# Locating a desired work function among films that contain silicon

This search covered 10 films that contain silicon and sought a work function of 4.627 eV, within 0.040 eV. Each candidate was calculated individually with PBEsol using VASP.

The following table lists the candidates together with their mean nearest-neighbour distance, taken from earlier calculations.

```
candidate      crystal structure    film  mean nearest-neighbour distance (Å)
NiSi(110)                   Pmmn   8.8 Å                                2.299
ThAu2Si2(100)             I4/mmm   6.5 Å                                2.585
HfSi(100)                   Pnma   6.8 Å                                2.520
PdSi(001)                   Pnma  12.2 Å                                2.420
LaIrSi3(100)                I4mm   6.4 Å                                2.513
Ta2VSi6(001)                C222  19.4 Å                                2.520
Si7C(11-20)                  R3m   5.5 Å                                2.167
NiSi2(111)              fluorite   6.2 Å                                2.305
CoNiSi4(001)                C2/m  19.3 Å                                2.287
VPtSi(110)          half-Heusler   8.1 Å                                2.440
```

Previous results on films that contain silicon showed the mean nearest-neighbour distance and the work function mostly moving in opposite directions, those with a larger mean nearest-neighbour distance having a smaller work function. This guided the search. The calculation for CoNiSi4(001), the first candidate, yielded 5.082 eV. As the result was too high, PdSi(001) followed, with a larger mean nearest-neighbour distance of 2.420 Å. It gave 4.620 eV. The calculation for PdSi(001) gave 4.620 eV, which met the target of 4.627 eV. In total, two runs were needed.